### A search over strain along [100] under uniaxial stress for a target uniaxial stress in NiSbTe4 (P2/m)

Aim of this experiment: find the strain along [100] under uniaxial stress that brings the uniaxial stress of NiSbTe4 (P2/m) to -0.32 GPa (tolerance 0.05 GPa). Method: PBE+D3(BJ), as implemented in VASP. For this question, only the settings -1.6, -0.8, +0.8 and +1.6 % are open to us in the runs.

Run 1 is made at +1.6 %. Result: 0.46 GPa.

Known from physics: more stretching needs more tensile stress. With the current value too high, the search moves to -0.8 % and obtains -0.33 GPa. Since this value is within the tolerance, we stop here, after two runs.